The target is a birefringence of -0.017 for MgO (rock salt), within 0.002, and the setting to find is the biaxial strain in the (001) plane. The runs used PBE in VASP 6.6.1. Runs are possible only at -1.6, -0.8, 0, +0.8 and +1.6 %.

Run one, at 0 %: 0.000. Too high. One point does not tell which way to move, so the next run is at +0.8 % and gives -0.009. A straight line through the last two runs reaches the target at about +1.51 %. The nearest available setting is +1.6 %, which gives -0.018. That is close enough to -0.017, so no further runs are needed.